## Lattice parameter a of Ta5NbC6 (P-6) as a function of pressure

This section determines the pressure at which the lattice parameter a of Ta5NbC6 (P-6) reaches 5.2939 Å, within 0.0020 Å. The question is answered by calculations with MACE-MPA-0 in MACE. Calculations can be performed only at the following settings: 0, 1.5, 3 and 6 GPa.

At 3 GPa, the first run produces a value of 5.2826 Å. The result so far is too low. The relation that pressure usually shortens the lattice parameters determines the side on which the search continues, and the calculation at 0 GPa yields 5.3064 Å. A straight line through the last two runs reaches the target at about 1.6 GPa. The nearest available setting is 1.5 GPa, which gives 5.2944 Å. The result is therefore close enough to the target of 5.2939 Å, and the search ends after three runs.

For reference, the runs are tabulated below in the order of their execution.

```
pressure (GPa)   a (Å)
3               5.2826
0               5.3064
1.5             5.2944
```